Finding the biaxial strain in the (0001) plane that gives Ba2LaSbO6 (R-3) a chosen mean nearest-neighbour distance

The aim is to find the biaxial strain in the (0001) plane giving Ba2LaSbO6 (R-3) a mean nearest-neighbour distance of 2.247 Å, accurate to 0.002 Å. Each run is a PBE calculation in SIESTA 5.4.2. Only the settings -2, -1, 0, +1 and +2 % are available for runs.

At -1 %, the first value obtained is 2.226 Å.
So far the result is too low, and we know that stretching a crystal usually moves its atoms apart. That points to +1 % as the next setting. It gives 2.247 Å.
That is within the tolerance, and the search is complete.